Using r2SCAN in VASP, we calculate the ionisation energy of 10 films that contain thorium one at a time until one reaches 8.367 eV, within 0.200 eV. From earlier calculations, each candidate has the following band gap:

| candidate | crystal structure | film | band gap (eV) |
|---|---|---|---|
| ThAgPO(100) | P4/nmm | 4.0 Å | 0.46 |
| ThPdSn(110) | half-Heusler | 9.5 Å | 0.24 |
| ThCl4(110) | I4_1/amd | 14.9 Å | 4.10 |
| Th2CeO6(001) | Immm | 5.8 Å | 1.72 |
| ThGeO4(100) | I4_1/amd | 10.9 Å | 4.34 |
| ThNa2F6(10-10) | P-62m | 10.4 Å | 7.25 |
| ThSO(100) | P4/nmm | 5.9 Å | 2.90 |
| ThBaTe4(110) | C2/m | 5.7 Å | 1.37 |
| ThSbTe(100) | P4/nmm | 8.8 Å | 0.55 |
| ThSeO(100) | P4/nmm | 4.0 Å | 3.22 |

Earlier results on films that contain thorium point to a trend: where the band gap is larger, the ionisation energy is mostly higher. This trend guides the choice. Our first choice, ThBaTe4(110), yields 5.354 eV. That is too low, so we turn to a crystal with a larger band gap: ThGeO4(100), with 4.34 eV. It gives 7.304 eV. The value is too low. Next comes ThNa2F6(10-10), whose band gap of 7.25 eV is larger, and it gives 8.357 eV. This crystal meets the requirement, and we end the search.